Band gap of ZrTi3O8 (P2/m) as a function of biaxial strain in the (010) plane

The biaxial strain in the (010) plane at which the band gap of ZrTi3O8 (P2/m) equals 2.40 eV, to within 0.01 eV, is found by calculations in the unnamed plane-wave code with r2SCAN. The calculations are restricted to the settings -3, -2, -1 and 0 %.

First run: 0 %, result 2.36 eV.

The first run lies at a limit of the range, and its result is too low. Only one direction is left. The run at -1 % gives 2.40 eV.

The deviation from the target 2.40 eV is within the tolerance. The search ends here.